Finding a chosen mean nearest-neighbour distance among crystals that contain tungsten

This entry searches 8 crystals that contain tungsten for one with a mean nearest-neighbour distance of 2.564 Å, within 0.040 Å. Each candidate is calculated in turn with r2SCAN in VASP. Each candidate's mean atomic mass is already available, as listed here.

```
candidate         mean atomic mass (u)
WMoAsP3 (Cm)                      74.6
RhIrW2 (Pmma)                    165.7
VWO5 (Pmn2_1)                     45.0
Ti3WO8 (Cm)                       38.0
WSiO4 (Pnc2)                      46.0
WMoSi4 (Cmme)                     65.4
TiW (R-3m)                       115.9
TaWSi2Ge2 (F222)                  94.4
```

Earlier results for crystals that contain tungsten show that those with a higher mean atomic mass mostly have a larger mean nearest-neighbour distance, which helps guide the choice. The search starts with WSiO4, which gives 1.792 Å. To bring the value up, a crystal with a higher mean atomic mass is needed. TiW, with a mean atomic mass of 115.9 u, gives 2.848 Å. The last two results, joined by a straight line, suggest a mean atomic mass of about 97.1 u. Next is therefore TaWSi2Ge2, at 94.4 u, the nearest remaining candidate, giving 2.541 Å. The result falls within the tolerance, so this crystal is the answer and no more candidates need checking.